Runs in GPAW with PBEsol are used to find the biaxial strain in the (10-10) plane at which the density of NbMoN2 (P-3m1) comes to 8.66 g/cm³, to within 0.02 g/cm³. The choice is restricted to -1, 0, +1 and +2 %.

First run at +1 %: the result is 8.77 g/cm³.

The value so far is too high. Since stretching a crystal usually lowers its density, the next setting is +2 %, on the side this points to. It gives 8.66 g/cm³. That meets the target: at +2 % the value is 8.66 g/cm³, against 8.66 g/cm³, after two runs.